The volume per atom of LiMg2Pt (Heusler) is to be brought to 16.86 Å³, with a tolerance of 0.01 Å³, by varying the biaxial strain in the (001) plane. All values are obtained from PBE calculations in SIESTA. Only a limited set of settings is available for the calculations, namely -1, -0.5, 0, +0.5 and +1 %.

First, the calculation is carried out at 0 %. The result is 16.73 Å³. The next setting is fixed by the observation that stretching a crystal usually gives it more volume. As the present value is too low, the run is made at +0.5 %. It gives 16.79 Å³. The linear estimate from the last two runs is about +1.08 %. Since +1 % is the nearest available setting, it is chosen, and it gives 16.86 Å³. The result agrees with the target within the tolerance, so the search is stopped after three runs.